The aim is to find the share of Ta replaced by Nb at which the volume per atom of Ta2O5 (Pbam) reaches 17.161 Å³, within 0.010 Å³. Calculations with r2SCAN in GPAW 26.7.0 are used to answer this. Runs can be carried out at 0, 25, 50, 75 and 100 %, and at no other settings.

Starting at 75 %, the calculation returns 17.042 Å³. This is below the target, and a single run does not show in which direction to move, so a second run is made at 25 %. It gives 17.138 Å³.

Further along in the same direction, at 0 %, the calculation gives 17.187 Å³, as the previous step was too short. The target 17.161 Å³ falls between the results for 0 % and 25 %, which are adjacent settings. Both miss the tolerance. Closest: 25 %, at 17.138 Å³. A straight line between the two results crosses the target near 13 %.

Listed in the table that follows are all of the runs discussed above, from first to last.

| share replaced (%) | volume per atom (Å³) |
|---|---|
| 75 | 17.042 |
| 25 | 17.138 |
| 0 | 17.187 |